**Matching a required band gap within a set of sheets that contain germanium**

For 11 sheets that contain germanium, the band gap is calculated with r2SCAN in VASP, candidate by candidate, until one reaches 2.635 eV within 0.070 eV. For each candidate, the mean nearest-neighbour distance is already known from earlier calculations:

| candidate | mean nearest-neighbour distance (Å) |
|---|---|
| ZnGeBr6 | 2.512 |
| GePb3TeSe2S | 2.724 |
| ScGe2SbS5 | 2.635 |
| HgGeBr6 | 2.542 |
| In2Ge2S5 | 2.613 |
| CdGeBr6 | 2.537 |
| GeBiAsSe4 | 2.715 |
| MgGe3O4 | 1.995 |
| InGeBiTe4 | 2.975 |
| GeSb2Se4 | 2.767 |
| GeSnPBr | 2.578 |

The choice of candidate follows a trend from earlier results for sheets that contain germanium: where the mean nearest-neighbour distance is larger, the band gap is mostly smaller.

For GeBiAsSe4, the first candidate, the result is 0.190 eV. With the value too low, MgGe3O4 follows, with a smaller mean nearest-neighbour distance of 1.995 Å. It yields 2.619 eV. With this value inside the tolerance, the crystal is the one sought, and the workflow finishes after two runs.